The task: find the biaxial strain in the (0001) plane at which SnSeS (P6_3mc) has a density of 4.967 g/cm³, give or take 0.007 g/cm³. Each trial is a rev-vdW-DF2 calculation run in Quantum ESPRESSO. The available settings are limited to 0, +1, +2 and +3 %.

As a starting point we take 0 %, which gives 5.104 g/cm³. So far the result is too high. Here it helps that stretching a crystal usually lowers its density. Following that, we move to +2 %, which gives 5.005 g/cm³. A linear estimate from the last two runs puts the target at roughly +2.8 %. The nearest setting we can use is +3 %, which gives 4.963 g/cm³. This is within the tolerance, so the search ends here.